Determination of the share of As replaced by P at which Al4Ga2Sb3As3 (Pm) attains a specified longitudinal speed of sound

A value of the share of As replaced by P is sought for which Al4Ga2Sb3As3 (Pm) has a longitudinal speed of sound of 4.862 km/s, within 0.020 km/s. The longitudinal speed of sound is calculated with PBEsol using the unnamed code. Calculations are available only at the settings 0, 33.3, 66.7 and 100 %.

Starting at 66.7 %, the calculation yields 5.166 km/s.

Too high a value is obtained, and with one run alone the direction cannot be judged. A second run at 100 % gives 5.343 km/s.

A straight line through the last two runs reaches the target at about 10 %. The nearest available setting, 0 %, gives 4.854 km/s.

With this result inside the tolerance, the search is complete after three runs.